**Matching a target band gap within crystals of space group R-3m**

The search covers 16 crystals of space group R-3m. The goal is a band gap of 1.852 eV within 0.200 eV, calculated for each candidate in turn with revPBE in Quantum ESPRESSO 7.5. The crystal structures were relaxed with PBEsol before these calculations. The table below lists the mean atomic mass of every candidate, which is already known.

```
candidate   mean atomic mass (u)
TlBiTe2                    167.1
Hf2Ta3N5                    97.0
Ta5CN4                      97.3
Li5NCl2                     15.0
Hf3W2N5                     97.3
Pb2TeSe                    155.2
Mg3ZnO4                     25.3
Fe2NF                       36.2
MgO                         20.2
K4PdPt                      76.3
Si3Ge3N8                    29.6
ScInN2                      46.9
KLuF4                       48.3
MoB2                        39.2
AlGaAu6F12                  75.3
HfNb3N4                     64.2
```

Past results for crystals of space group R-3m guide the search. In these crystals a higher mean atomic mass mostly means a smaller band gap. First you compute Fe2NF and get 0.000 eV. That is too low, so the next candidate has a lower mean atomic mass: Li5NCl2, with 15.0 u. It gives 2.151 eV. A straight line through the last two results puts the target at a mean atomic mass of about 17.9 u. Of the candidates left, MgO comes nearest with 20.2 u, and it gives 4.271 eV. MgO goes against the rule of thumb and takes the value further from the target. Clearly the mean atomic mass alone does not decide, and you carry on. To bring the value down, you take Si3Ge3N8, with a higher mean atomic mass (29.6 u), and obtain 1.849 eV. That matches the target of 1.852 eV, and the search ends after four runs.